**Looking among crystals that contain carbon for one with the wanted density**

The question here is which of 8 crystals that contain carbon has a density of 3.7 g/cm³, within 0.3 g/cm³. The density is calculated with PET-MAD-S 1.6 in UPET 0.3.1, one candidate at a time. For every candidate the mean atomic mass is already available, as shown in the following table.

| candidate | mean atomic mass (u) |
|---|---|
| SnH5CI3N2 (Amm2) | 45.4 |
| NbRuC (P-62m) | 68.7 |
| Si5Ge2C3 (C2) | 32.2 |
| Ta2WMoCN (P2/m) | 111.3 |
| Hf2Si3Ge4C (R3m) | 74.4 |
| VInC2 (P3m1) | 47.4 |
| Hf2TiC3 (I4/mmm) | 73.5 |
| TaVCN (P4/mmm) | 64.5 |

The choice was guided by earlier results for crystals that contain carbon, where those with a higher mean atomic mass mostly had a higher density.

The first candidate was VInC2, with a density of 5.7 g/cm³.

That is too high, so the next candidate has a lower mean atomic mass: Si5Ge2C3, with 32.2 u. It gave 3.9 g/cm³.

That matches the target of 3.7 g/cm³ within the tolerance, so this is the crystal I was looking for. It took two runs to find it.